**Finding the strain along [0001] under uniaxial stress that gives TiS (NiAs type) a wanted transverse strain**

Question: at what strain along [0001] under uniaxial stress is the transverse strain of TiS (NiAs type) equal to 0.281 %, within 0.060 %? Method: PET-OMat-S calculations with UPET 0.3.1. Keep in mind that runs can be done at -1.6, -0.8, +0.8 and +1.6 % and nowhere in between.

A first run at −1.6 % gives 0.640 %.

The current value is too high. Since a crystal that is stretched in one direction usually shrinks across it, we choose −0.8 %, and the result is 0.287 %. The result is within the tolerance, so no more runs are needed. The search took two runs.